Among 11 crystals with the half-Heusler structure, I look for an elastic constant C12 of 123 GPa within 5 GPa. Each candidate is calculated in turn with SevenNet-0 in SevenNet. Earlier calculations give the volume per atom for each candidate, as summarised below.

```
candidate  volume per atom (Å³)
HfAgSn                   25.310
ScHF                     11.457
VFeSb                    16.448
AlInPd                   19.997
KNaO                     18.843
CoMoSi                   14.075
AlCuRh                   15.376
TiNiSb                   17.578
CoPtSi                   14.113
KInPd                    28.001
ZrCoP                    15.671
```

For crystals with the half-Heusler structure, earlier results indicate that the elastic constant C12 is mostly lower where the volume per atom is larger. This guides my choice.

For the first candidate, HfAgSn, the calculation gives 77 GPa. The value lies below the target, so I select AlInPd, with a smaller volume per atom of 19.997 Å³. I find 82 GPa. Since the value is too low, the next candidate should have a smaller volume per atom. I take ZrCoP (15.671 Å³), which yields 120 GPa. I therefore take this crystal as the one I was looking for, since its result meets the target within the tolerance. In total I made three runs.